To identify which of 12 crystals that contain germanium has a shear modulus of 64 GPa within 4 GPa, we compute the shear modulus of individual candidates sequentially with r2SCAN in VASP 6.6.1. The volume per atom of each candidate, known from earlier calculations, is listed below.

```
candidate,volume per atom (Å³)
Ge3TeSeS (P3m1),24.1
Li3Ge (Fm-3m),15.0
LaGe3 (Cu3Au type),21.9
SiGe (NiAs type),17.9
GeC (rock salt),10.3
GeSnO4 (P-42_1m),10.7
In4GeP2Te (I-42m),29.0
Si3GeC2 (Cmc2_1),13.2
GeSnSe2 (P4/mmm),24.8
CsGeBr3 (cubic perovskite),33.8
SiGe (Pm),21.4
CaMgGe (half-Heusler),25.7
```

As earlier results for crystals that contain germanium show, candidates whose volume per atom is larger usually have a shear modulus that is lower. The search is steered by this trend.

We begin with GeC, for which the shear modulus comes out as 129 GPa. This result is too high, so a crystal with a larger volume per atom is chosen next: SiGe (Pm), with a volume per atom of 21.4 Å³. It gives 63 GPa. Accordingly, this is the crystal in question, and the search ends here.